Searching crystals of space group C2 for a wanted longitudinal speed of sound

Task: which of 13 crystals of space group C2 has a longitudinal speed of sound of 5.7 km/s, within 0.2 km/s? We calculate the longitudinal speed of sound with PET-MAD-S 1.6 in UPET, one candidate at a time. The table below shows the mean nearest-neighbour distance for each candidate. These values come from earlier calculations.

| candidate | mean nearest-neighbour distance (Å) |
|---|---|
| Nb2WCN2 | 2.21 |
| Ga2In4Sb3As3 | 2.59 |
| Cd4Ge3SnAs8 | 2.51 |
| Nb4As3P | 2.58 |
| Cd2Sn2AsP3 | 2.55 |
| B5As2P3 | 1.98 |
| Cd2Pb2Sb3P | 2.69 |
| Ge2Se3S | 2.31 |
| Al2Cu2TeS3 | 2.32 |
| Ta2Nb2PN3 | 2.28 |
| TaNb3P4 | 2.54 |
| Cu3AgHg2Sn2Te8 | 2.65 |
| Al2In2SeS5 | 2.47 |

Among crystals of space group C2, the longitudinal speed of sound is mostly lower where the mean nearest-neighbour distance is larger. This is known from earlier results. We choose candidates with it in mind.

We start with Ta2Nb2PN3. Its longitudinal speed of sound comes out as 6.9 km/s.

This is too high. So we pick a crystal with a larger mean nearest-neighbour distance: Al2In2SeS5, with 2.47 Å. It gives 5.6 km/s.

The search ends here, after two runs. This is the crystal we looked for.